For Si5Ge3 (Amm2), the biaxial strain in the (001) plane is sought at which the mean nearest-neighbour distance comes to 2.416 Å (within 0.002 Å). Calculations with PBEsol in VASP 6.6.1 were used for this. Calculations can be carried out at 0, +1.5, +3 and +4.5 % only.

The first run, at +3 %, gives 2.402 Å. The value so far is too low. Since stretching a crystal usually moves its atoms apart, the next run uses +4.5 %, which gives 2.417 Å. With this, the tolerance is satisfied and the search was stopped.